## Finding the strain along [110] under uniaxial stress that gives Ti3NbCo8 (P-4m2) a chosen uniaxial stress

At which strain along [110] under uniaxial stress does the uniaxial stress of Ti3NbCo8 (P-4m2) come to -1.95 GPa, within 0.40 GPa? Calculations with PET-OMat-S in UPET give the answer. Keep in mind that runs exist for -2, -1, +1 and +2 % only.

A first calculation at +2 % yields 4.05 GPa. At this point the result is too high. It is known that more stretching needs more tensile stress. The search therefore continues with +1 %, and the value becomes 2.09 GPa. A straight line through the last two runs reaches the target at about -1.1 %. The nearest setting available is -1 %, which gives -2.12 GPa. With this result the target of -1.95 GPa is met, and the search ends.